## Picking a crystal by its Debye temperature from crystals that contain palladium

Which of 11 crystals that contain palladium has a Debye temperature of 312 K, within 8 K? We calculate the Debye temperature for one candidate at a time, with PET-OMat-S in UPET. Here is the volume per atom of each candidate, as found in earlier calculations.

```json
[
  {"candidate": "Pd2Sb2PCl", "structure": "P2_1", "volume per atom (Å³)": 21.06},
  {"candidate": "Mn2Ni4PdPt", "structure": "Pmm2", "volume per atom (Å³)": 12.59},
  {"candidate": "Co3Pd", "structure": "Pmmm", "volume per atom (Å³)": 12.12},
  {"candidate": "In6CoCu2Pd3", "structure": "P2/m", "volume per atom (Å³)": 19.80},
  {"candidate": "PdRuGe", "structure": "half-Heusler", "volume per atom (Å³)": 16.26},
  {"candidate": "CoPdSi", "structure": "half-Heusler", "volume per atom (Å³)": 13.90},
  {"candidate": "Co6CuPd", "structure": "Pmm2", "volume per atom (Å³)": 11.60},
  {"candidate": "Fe3Pd", "structure": "P-6m2", "volume per atom (Å³)": 11.59},
  {"candidate": "LaPd2As2", "structure": "P4/mmm", "volume per atom (Å³)": 20.02},
  {"candidate": "Fe9NiPdPt", "structure": "Pm", "volume per atom (Å³)": 12.51},
  {"candidate": "Li2Pd7Pt7", "structure": "Cm", "volume per atom (Å³)": 15.00}
]
```

We can use a trend from earlier results: in crystals that contain palladium, a larger volume per atom usually comes with a lower Debye temperature. First comes Pd2Sb2PCl: 206 K. The result is below the target, so we move to a smaller volume per atom. The crystal PdRuGe, at 16.26 Å³, gives 314 K. So this is the crystal we wanted, found after two runs.